Zn2Al3InO8 (Cm): reaching a target minimum direct gap by varying the strain along [100] under uniaxial stress

Search for Zn2Al3InO8 (Cm): at what strain along [100] under uniaxial stress is the minimum direct gap equal to 2.075 eV, within 0.006 eV? Each run is a PBE calculation in GPAW. Runs are available only at -1, 0, +1 and +2 %.

At 0 %, the first run gives 2.116 eV. That is too high. One run does not show which way to go. A second run is made at +2 %. It gives 2.033 eV.

A straight line through the last two runs reaches the target at about +1.0 %. The nearest setting available is +1 %. It gives 2.075 eV. That is close enough to 2.075 eV. Search done after three runs.